The task is to find a Young's modulus of 24 GPa, within 2 GPa, among 9 crystals that contain potassium. Candidates are calculated one at a time using PET-OMat-S in UPET. Earlier calculations already provide the mean nearest-neighbour distance for every candidate, listed here.

```
candidate     structure  mean nearest-neighbour distance (Å)
K2PbP3             R-3m                                3.113
K2BiSbS4           C2/m                                2.915
KYAl2Au2             Cm                                2.767
K4Na2Al2As3P         Cm                                2.851
K3Cd2Cl7         I4/mmm                                2.780
KNa2As          Heusler                                3.225
KLiHfN2           P-4m2                                2.246
KSbN2O8             R-3                                1.557
K3TaBi2O9        P4/mmm                                2.239
```

The choice is guided by earlier results for crystals that contain potassium: where the mean nearest-neighbour distance is larger, the Young's modulus is mostly lower.

First, KLiHfN2: the result is 64 GPa. Since the value is above the target, we turn to K3Cd2Cl7, with a larger mean nearest-neighbour distance of 2.780 Å. It returns 24 GPa. This is within the tolerance, so this crystal is the one sought.